Finding the strain along [1-100] under uniaxial stress that gives TiB2 (P6/mmm) a chosen maximum zone-centre phonon frequency without LO shift

The maximum zone-centre phonon frequency without LO shift of TiB2 (P6/mmm) is to be brought to 931.3 cm⁻¹, within 5.0 cm⁻¹, by choosing the strain along [1-100] under uniaxial stress. r2SCAN calculations in the unnamed code are used. The possible settings are -2.4, -1.2, 0, +1.2 and +2.4 %. Values between them were not calculated.

The search starts at +2.4 %. This gives 870.1 cm⁻¹. A result that is too low at an extreme setting leaves settings on one side only. The search therefore continued with 0 %. This run gave 893.2 cm⁻¹.

The direction was right, but the step was too short. A run at -1.2 % follows. The result is 930.4 cm⁻¹. This is close enough to the target. The search took three runs in all.